We look for a crystal among 13 crystals of three elements with a minimum direct gap of 2.5 eV. A result within 0.1 eV counts. Each candidate is calculated on its own with PBE in GPAW. Below is the known mean atomic mass for each candidate.

```
candidate,structure,mean atomic mass (u)
Bi2SO2,I4/mmm,96.40
KCO2,Pbam,20.78
LiHO,Pmc2_1,7.98
ZrHf2O6,P-3m1,60.47
Zn3Se2S,P6_3mc,64.36
Cd2B2O5,P-1,36.27
Hf3TiO8,P-4m2,59.28
Ge3Sn2Te5,C2/m,109.33
SiTeO4,Cmmm,36.61
NbGaC2,R3m,46.66
CuAg3I4,P-43m,111.84
BaLiAs,P-6m2,73.06
Al2Ga3As5,R3m,63.77
```

Earlier results for crystals of three elements show a trend. Those with a higher mean atomic mass mostly have a smaller minimum direct gap. I used this to choose the next candidate.

1. For Hf3TiO8, the first candidate, we get 2.3 eV.
2. The result is below the target. The next candidate should have a lower mean atomic mass. We choose NbGaC2, at 46.66 u. It gives 1.5 eV.
3. NbGaC2 did not behave as expected. Its result is further from the target. This shows that mean atomic mass is not the only factor. We keep searching. Since the result is too low, we look for a lower mean atomic mass. Cd2B2O5 has 36.27 u. Its result is 2.5 eV.

It meets the target within the tolerance. The search needed three runs to find this crystal.